### Finding the biaxial strain in the (110) plane that gives TiSiC2 (P-4m2) the wanted mean nearest-neighbour distance

The question is at which biaxial strain in the (110) plane the mean nearest-neighbour distance of TiSiC2 (P-4m2) reaches 1.934 Å, within 0.001 Å. I answered it with PBEsol calculations in VASP. We can only run at -3, -2, -1 and 0 %, which means the closest match among those is the best we can report.

Starting at 0 %, the result is 1.939 Å. The value so far is too high. Since stretching a crystal usually moves its atoms apart, the next setting to try is -1 %, which gave 1.934 Å. That's within the tolerance, so the search is done.